I sought the pressure at which the lattice parameter c of AlAuI4 (R-3m) comes to 37.850 Å with a tolerance of 0.050 Å, running PBE+D3(BJ) calculations in the unnamed plane-wave code at several settings. Calculations are available only at the following settings: 0, 0.5, 1 and 2 GPa.

The run at 0 GPa, with which I began, gives 38.488 Å. It is known that pressure usually shortens the lattice parameters. With the current value too high, this points me towards 1 GPa, where the result is 37.832 Å. The result falls within the tolerance, and two runs were enough to reach it.